At which biaxial strain in the (11-20) plane does the strain normal to the plane of MnSe (R-3m) reach -0.90 %, within 0.20 %? Calculations with PBEsol in the unnamed code are used to find out. Runs can be performed at -2, -1, +1 and +2 % and at no other settings.

Run one is made at +2 % and gives -1.48 %. So far the result is too low. It is known that a crystal that is stretched in a plane usually gets thinner across it. The search therefore moves to -1 %, which gives 0.80 %. By a linear estimate from the two most recent runs, the target lies at about +1.2 %. At +1 %, the nearest available setting, the result is -0.76 %. The search ends here, after three runs. The result is within the tolerance.